Value of biaxial strain in the (0001) plane giving a required volume per atom for ScAl2GaN4 (P3m1)

The volume per atom of ScAl2GaN4 (P3m1) is to reach 11.648 Å³, within 0.010 Å³, by choice of the biaxial strain in the (0001) plane. Runs use PET-OMat-S in UPET 0.3.1. The available settings are limited to -1.5, -1, -0.5 and 0 %.

At 0 % the result is 11.889 Å³. So far the result is too high, and because stretching a crystal usually gives it more volume, the search moves to −0.5 %: 11.810 Å³. Taking the last two runs as a straight line, the target falls at about −1.53 %. The closest setting available, −1.5 %, yields 11.645 Å³. This meets the target within the tolerance. The search ends after three runs.